On the biaxial strain in the (001) plane required for a given in-plane stress in ZrCo2Si2 (I4/mmm)

The question addressed here is what biaxial strain in the (001) plane gives ZrCo2Si2 (I4/mmm) an in-plane stress of 5.67 GPa, allowing a deviation of 0.70 GPa. It is answered by calculations with PBE in VASP. Runs can be carried out at -2, -1, +1 and +2 % and at no other settings.

A first calculation at -1 % gives a value of -3.58 GPa. So far the value is too low. It is known that more stretching needs more tensile stress. The search therefore continues with +2 %, and the result is 5.87 GPa. As this lies within the tolerance around the target value, 5.67 GPa, the search stops here after two runs.